Among 13 point defects in crystals that contain nitrogen, we look for a defect formation energy of −1.41 eV, with a tolerance of 0.30 eV. The defect formation energy is calculated with PBEsol in VASP 6.6.1, one crystal after another. From earlier calculations, the candidates have the following outward shifts of the neighbours.

```
candidate   crystal structure                                                                defect  mean outward shift of neighbours (Å)
W2Mo3N5                 P-6m2                            Mo vacancy (site 1 of 2), cell of 39 atoms                                   0.0
ZrWN2                     P-6                             W vacancy (site 3 of 3), cell of 35 atoms                                   0.1
Cu2NF                   P-4m2                                           N vacancy, cell of 31 atoms                                  −0.2
TaNb2N3                   R32  Ta vacancy, −1% biaxial strain in the (0001) plane, cell of 23 atoms                                   0.1
Al2Ga3InN6                 R3                             N vacancy (site 1 of 4), cell of 23 atoms                                   0.0
Ga4AsN3                 P-43m                                          As vacancy, cell of 31 atoms                                  −0.2
Zr2Hf2N3                  R3m                            Zr vacancy (site 2 of 2), cell of 27 atoms                                   0.1
Al3Ga2InN6               P3m1                            Ga vacancy (site 2 of 2), cell of 35 atoms                                   0.2
Mg2SiGeN4                 I-4                            Mg vacancy (site 2 of 2), cell of 39 atoms                                   0.1
Hf5CN4                   Immm                             N vacancy (site 2 of 2), cell of 29 atoms                                   0.0
AlGaInN3                 P3m1                            Al vacancy (site 2 of 2), cell of 35 atoms                                   0.4
HfTi2N3                I4/mmm                   N vacancy (next to 1 Hf and 5 Ti), cell of 29 atoms                                   0.1
Al2In5N7                   C2                            In vacancy (site 1 of 3), cell of 27 atoms                                   0.2
```

For point defects in crystals that contain nitrogen, earlier results suggest that the outward shift of the neighbours and the defect formation energy tend to rise together. That helps in choosing which candidate to try.

The first candidate is the Mo vacancy in W2Mo3N5, and its defect formation energy comes out as 0.05 eV.

Since the value is too high, we move to the N vacancy in Cu2NF, which has a smaller outward shift of the neighbours (−0.2 Å). The result is −1.25 eV.

The search ends here, since this crystal is the one sought.